Which strain along [001] under uniaxial stress brings the volume per atom of Si3GeSn2 (Imm2) to 25.510 Å³? We accept anything within 0.010 Å³. To find out, we run GFN1-xTB in tblite 0.8.0. Nothing between the listed points is computed. The available settings are -1.6, -0.8, 0, +0.8 and +1.6 %.

We start at 0 %. The result is 25.470 Å³.
Right now we are too low. From physics, stretching a crystal usually gives it more volume. So the next run should use +1.6 %. That run gives 25.558 Å³.
Draw a straight line through the last two runs. It hits the target at about +0.73 %. The nearest setting we can use is +0.8 %, and it gives 25.515 Å³.
That result falls inside the tolerance. The search ends here, with three runs in total.